For La2Sb (I4/mmm), runs with PBEsol in VASP search for the biaxial strain in the (001) plane that brings the mean nearest-neighbour distance to 3.281 Å, within 0.001 Å. At settings other than -0.8, 0, +0.8 and +1.6 %, no runs can be done.

Starting at -0.8 % yields 3.269 Å.
So far the result is too low. Because stretching a crystal usually moves its atoms apart, the search turns to +0.8 %. The run there gives 3.281 Å.
This falls within the tolerance, so the search for 3.281 Å ends with two runs.